The task is to find the strain along [0001] under uniaxial stress at which Li4NiHg2Sn (R3m) has a volume per atom of 16.00 Å³, to within 0.01 Å³. The calculations use PBEsol in VASP. Calculations are available only at the following settings: -0.8, 0, +0.8 and +1.6 %.

A first calculation at 0 % yields 16.08 Å³. The value so far is too high. Since stretching a crystal usually gives it more volume, the next setting to try is -0.8 %, which gives 16.00 Å³. This is within the tolerance, so the search ends here.